### Finding a wanted Fermi velocity among crystals of the NiAs type

The question is which of 8 crystals of the NiAs type has a Fermi velocity of 4.8 ×10⁵ m/s, within 0.2 ×10⁵ m/s. I calculated the Fermi velocity for one candidate at a time, with optB88-vdW in CP2K. From earlier calculations we have the volume per atom for each candidate:

\begin{tabular}{lr}
\hline
candidate & volume per atom (Å³) \\
\hline
AuSi & 18.63 \\
GaP & 17.87 \\
TaN & 10.81 \\
NbS & 15.77 \\
PdGe & 17.78 \\
TcN & 9.79 \\
MoC & 10.39 \\
MoN & 10.33 \\
\hline
\end{tabular}

Earlier results for crystals of the NiAs type show that those with a larger volume per atom mostly have a higher Fermi velocity. I used that to choose among the candidates.

GaP came first. Its Fermi velocity is 7.3 ×10⁵ m/s. The result is above the target. I moved to a crystal with a smaller volume per atom, TaN with 10.81 Å³. It comes out at 4.7 ×10⁵ m/s. So this is the crystal that meets 4.8 ×10⁵ m/s.